# Which of the crystals that contain tin has the wanted maximum zone-centre phonon frequency without LO shift?

Which of 8 crystals that contain tin has a maximum zone-centre phonon frequency without LO shift of 970.51 cm⁻¹, within 8.00 cm⁻¹? We calculate the maximum zone-centre phonon frequency without LO shift with rigid-ion Morse in LAMMPS, one candidate at a time.

The next table collects the mean nearest-neighbour distance for each candidate, as found in earlier calculations.

```
candidate   structure  mean nearest-neighbour distance (Å)
Sr2TiSnO6      P4/mmm                                 2.14
BaAl2SnO6         R32                                 1.98
Mg2SiSn2O8       C2/m                                 1.90
Si3SnO8            P3                                 1.63
ZrMn2SnO6          R3                                 2.07
Ba3Ti2SnO9     P4/mmm                                 2.17
SrCaSn2O6        Amm2                                 2.17
SiGe2SnO8        Cmmm                                 1.88
```

Earlier results for crystals that contain tin show that those with a larger mean nearest-neighbour distance mostly have a lower maximum zone-centre phonon frequency without LO shift. We use this to guide the choice.

For ZrMn2SnO6, our first candidate, the maximum zone-centre phonon frequency without LO shift is 837.43 cm⁻¹. The result falls short, so we pick SiGe2SnO8, whose mean nearest-neighbour distance is smaller at 1.88 Å. We obtain 968.83 cm⁻¹. That value matches the target, 970.51 cm⁻¹, and the search ends after two runs.